The task is to find the biaxial strain in the (0001) plane at which MnNi (R-3m) has an in-plane stress of -11.61 GPa, to within 2.00 GPa. The calculations use LDA in VASP 6.6.1. Keep in mind that runs exist only for -3, -1.5, +1.5 and +3 %, so the answer must be one of these settings.

Run one is made at +1.5 %. It gives 9.23 GPa.

Because more stretching needs more tensile stress, a result that is too high tells us which side to search on. The next run uses -1.5 % and gives -10.88 GPa. This meets the target within the tolerance, and the search stops after two runs.